## A screen of crystals that contain indium by density

Among 12 crystals that contain indium, the search looks for one with a density of 5.7 g/cm³ (within 0.2 g/cm³). Each candidate is calculated separately with r2SCAN in VASP 6.6.1.

The following table shows the mean atomic mass of all candidates, known in advance.

```
candidate             mean atomic mass (u)
GaIn2P3 (P3m1)                          65
In4Bi3P (P-43m)                        140
In2Au (antifluorite)                   142
InP3 (Fm-3m)                            52
InH3O3 (R-3)                            24
In3BiSb2 (P3m1)                        133
Al3InSb4 (I-42m)                        85
InSb2 (rutile)                         119
InPd (rock salt)                       111
GaIn3P4 (Pmm2)                          67
In2O3 (Ia-3)                            56
InSe (P-1)                              97
```

For crystals that contain indium, the mean atomic mass and the density have mostly risen together in earlier results. Those with a higher mean atomic mass tend to have a higher density, and this guides the choice.

For the first candidate, In3BiSb2, the calculation gives 6.1 g/cm³.

That is above the target. The next candidate therefore has a lower mean atomic mass: InSb2, at 119 u, which gives 5.8 g/cm³.

It matches the target of 5.7 g/cm³, so the search ends here.